## Searching for a wanted density across crystals of two elements

Which of these 10 crystals of two elements has a density of 5.542 g/cm³, to within 0.300 g/cm³? To find out, we calculate the density for one candidate at a time, using r2SCAN+D3(BJ) in the unnamed plane-wave code. For each candidate, the mean atomic mass is already available. The table below lists it.

| candidate | structure | mean atomic mass (u) |
|---|---|---|
| In2S3 | Cmc2_1 | 65.2 |
| CdCl2 | CdI2 type | 61.1 |
| P2Te3 | C2/m | 88.9 |
| NbRh | P4/mmm | 97.9 |
| LiAl | Fd-3m | 17.0 |
| In2Se3 | Cmc2_1 | 93.3 |
| TiSi | Pnma | 38.0 |
| Hf3Te2 | I4/mmm | 158.1 |
| MoS2 | P6_3/mmc | 53.4 |
| In2O3 | Cmc2_1 | 55.5 |

Earlier calculations on crystals of two elements show a trend that guides our choice: crystals of this kind with a higher mean atomic mass mostly have a higher density.

First we take In2S3, for which the density is 4.546 g/cm³. Since the value is too low, a crystal with a higher mean atomic mass is chosen next. This is P2Te3, with 88.9 u, and it gives 5.715 g/cm³. This lies close enough to 5.542 g/cm³, so the search ends with this crystal after two runs.